Question: which of 13 crystals of three elements has a maximum zone-centre phonon frequency without LO shift of 895 cm⁻¹, within 30 cm⁻¹? The maximum zone-centre phonon frequency without LO shift is calculated with HSEsol in the unnamed code, one candidate at a time.

We start from known values. Earlier calculations give the following mean nearest-neighbour distance for the candidates:

```
candidate,mean nearest-neighbour distance (Å)
NiPd2Sn (P4/mmm),2.7314
GaNi5P (P4/mmm),2.2741
Fe2CoSn (F-43m),2.5903
SrNiCl6 (R-3m),2.2885
CdSnS2 (P4/mmm),2.7765
PtRhSi (half-Heusler),2.4085
CoPtSi (half-Heusler),2.3402
ZrSiO4 (I4_1/amd),1.6997
Y3CdN (Pm-3m),2.5891
SrNiBr6 (R-3m),2.4511
InNiSn (half-Heusler),2.6374
GaRh5P (P4/mmm),2.4340
AlCuO2 (P6_3/mmc),1.8545
```

Among crystals of three elements, earlier results link the two properties. When the mean nearest-neighbour distance is larger, the maximum zone-centre phonon frequency without LO shift is mostly lower. The choice follows this.

1. The search begins with NiPd2Sn, whose maximum zone-centre phonon frequency without LO shift is 228 cm⁻¹.
2. Since the result is too low, the next candidate has a smaller mean nearest-neighbour distance. This is AlCuO2, with 1.8545 Å. Its result: 887 cm⁻¹.

The result is within the tolerance. The search ends with this crystal.